## Finding the biaxial strain in the (010) plane that gives SiGe (Pmma) a target density

The aim of this search is to find the biaxial strain in the (010) plane at which the density of SiGe (Pmma) reaches 3.91 g/cm³, within 0.01 g/cm³. Each run is a PBE calculation in CP2K 2026.2. The set of settings for which runs can be carried out is fixed to -3, -2, -1 and 0 %.

At 0 %, the first calculation gives 3.79 g/cm³.

Because stretching a crystal usually lowers its density, and the value so far is too low, the workflow moves to -2 %. This run gives 3.91 g/cm³. The search is complete after two runs, because this value is within the tolerance.